This search looked for the strain along [001] under uniaxial stress that brought the transverse strain of Si3SnO8 (Pmm2) to 0.389 %, with a tolerance of 0.070 %, using rigid-ion Morse in LAMMPS. The workflow allowed runs at -2, -1, +1 and +2 % and at no other settings.

Starting at -2 %, the calculated value was 0.702 %.

The current value was too high, and a crystal that is stretched in one direction usually shrinks across it. Accordingly, +1 % was chosen as the next setting. Its run gave -0.344 %.

The last two runs, joined by a straight line, pointed to about -1.1 %. At -1 %, the closest available setting, the result was 0.347 %.

This met the tolerance, and no further runs were needed. In total, three runs were made.